Question: at which share of Si replaced by C does the mean nearest-neighbour distance of SiO2 (P3_121) reach 1.398 Å, within 0.003 Å? Calculations with PBEsol in ABINIT 10.8.3 answer it. Runs can be made only at 0, 33.3, 66.7 and 100 %. Settings in between cannot be run.

Start at 100 %. Result: 1.391 Å. The first run used a setting at one end of the range. Its result was too low. Only settings on one side remain. The next run uses 66.7 % and gives 1.399 Å.

The tolerance is met. The search stops here. The runs, interpolated, place exactly 1.398 Å near 70.9 %.